The question is which pressure gives BaAl2SnO6 (P4/mmm) a lattice parameter c of 7.29 Å, within 0.01 Å. Runs at several settings with r2SCAN in VASP 6.6.1 answer it. For reference, the available settings are 0, 4, 8 and 12 GPa, and no others.

The search starts at 12 GPa, with a result of 7.25 Å. A value that is too low calls for a change of setting, and pressure usually shortens the lattice parameters. The next choice is 8 GPa, with a result of 7.29 Å. That is close enough to the target of 7.29 Å, and the search stops here.